The aim is to find the strain along [1-100] under uniaxial stress at which AlBN2 (P3m1) has a band gap of 5.508 eV within 0.008 eV, using HSE06@PBE calculations in GPAW. Lattice parameters and atomic positions were fixed at the values from a PBEsol relaxation. Runs are available only at -2.25, -1.5, -0.75 and 0 %.

The search starts at 0 %, where the value is 5.556 eV.

A run at one limit of the range gave a value that is too high. The search can only move inward from there. Next comes −0.75 %, with a result of 5.510 eV. This is within the tolerance, and the search ends.